Here's the question: at which thickness of a film with (0001) faces does the minimum direct gap of SiO2 (P3_221) reach 3.680 eV, to within 0.010 eV? We answer it with PBE+D4 calculations in VASP 6.6.1. One thing to keep in mind is that the structures were relaxed beforehand with a different method, PBEsol. Before guessing, remember that the setting can only be 5.5, 7.3, 9.1 and 10.9 Å, because those are the runs we are able to do.

Our first run is at 9.1 Å, and it returns 3.796 eV. Since the value is above the target and one run doesn't show the direction, we add a second run at 10.9 Å, which gives 3.838 eV.

Going that way made it worse, so we switch to 7.3 Å, on the other side, and get 3.680 eV. That is within the tolerance, so we stop.